Choosing from crystals of three elements by elastic constant C13

The question is which of 11 crystals of three elements has an elastic constant C13 of 30 GPa, within 4 GPa. The elastic constant C13 is calculated with PET-MAD-S 1.6 in UPET 0.3.1, one candidate at a time.

Below is the mean nearest-neighbour distance of each candidate, taken from earlier calculations.

| candidate | mean nearest-neighbour distance (Å) |
|---|---|
| CdHg2Te3 (P3m1) | 2.841 |
| HfNbN2 (P4/mmm) | 2.238 |
| Mg2TeS (P3m1) | 2.559 |
| TaRuN2 (P3m1) | 1.975 |
| ZnAl4Pd (R-3m) | 2.531 |
| NaAsF4 (R-3m) | 2.158 |
| In2SbP (P-4m2) | 2.650 |
| Pt4GePb (P-6m2) | 2.669 |
| Hf3TaC4 (P4/mmm) | 2.273 |
| K2AgBr3 (P-3m1) | 3.108 |
| RbAsTe2 (P4/mbm) | 3.023 |

Earlier results for crystals of three elements show that those with a larger mean nearest-neighbour distance mostly have a lower elastic constant C13. I used this to choose the candidates. First candidate: NaAsF4, giving 45 GPa. Too high. I moved to a larger mean nearest-neighbour distance with Hf3TaC4 (2.273 Å), which gives 75 GPa. Against the rule of thumb, Hf3TaC4 moved the value away from the target. The mean nearest-neighbour distance evidently does not decide alone. I continued from there. Since the value is too high, the next choice is In2SbP, whose mean nearest-neighbour distance is larger at 2.650 Å. The result is 42 GPa. The linear estimate from the last two results is a mean nearest-neighbour distance of about 2.787 Å. The closest remaining candidate is CdHg2Te3, at 2.841 Å, giving 27 GPa. So this crystal is the one that was wanted, and no further candidates need to be checked.